# Candidates from crystals that contain chlorine for a required minimum direct gap

Using LDA in GPAW 26.7.0, calculate the minimum direct gap of 11 crystals that contain chlorine one by one until one comes to 1.921 eV within 0.100 eV. All crystal structures had first been relaxed with r2SCAN. The mean atomic mass of each candidate is already known:

| candidate | structure | mean atomic mass (u) |
|---|---|---|
| Cs3RbLi2In2Cl12 | R3m | 58 |
| CsRbAgBiCl6 | F-43m | 75 |
| Rb2Au2I5Cl | Cm | 123 |
| Cs2LiYCl6 | Fm-3m | 57 |
| Tl2PtCl6 | Fm-3m | 91 |
| K3ScCl6 | Fm-3m | 37 |
| CdCl2 | Pnnm | 61 |
| LiCl | rock salt | 21 |
| KSn2Cl5 | I4/mcm | 57 |
| Rb2AgBiCl6 | Fm-3m | 70 |
| NaYBr2Cl2 | R3m | 57 |

Earlier results for crystals that contain chlorine show that those with a higher mean atomic mass mostly have a smaller minimum direct gap. Used this to choose the next candidate. Started with Rb2Au2I5Cl. Its minimum direct gap comes out at 0.685 eV. Going to a lower mean atomic mass because the value is too low: Tl2PtCl6, mean atomic mass 91 u, result 1.481 eV. The last two results, joined by a straight line, meet the target at a mean atomic mass of about 73 u. Of the remaining crystals, CsRbAgBiCl6 (75 u) is closest. It gives 2.589 eV. Stopping the search here. Judging by the results and the rule behind the search, the wanted mean atomic mass should lie between 75 u and 91 u, and there is no untried candidate in that range. Closest so far is Tl2PtCl6 at 1.481 eV, against a target of 1.921 eV.